Exercise: at which biaxial strain in the (001) plane does the volume per atom of Zr2HfGeO8 (I-4) reach 10.88 Å³, within 0.01 Å³? Calculations with PBEsol in Quantum ESPRESSO answer this. The available settings are limited to -1, -0.5, 0, +0.5 and +1 %.

At 0 %, the first run gives 10.81 Å³. With the value too low and given that stretching a crystal usually gives it more volume, the search moves to +0.5 %. Result: 10.88 Å³. The result meets the target 10.88 Å³ within the tolerance, so no further run is needed.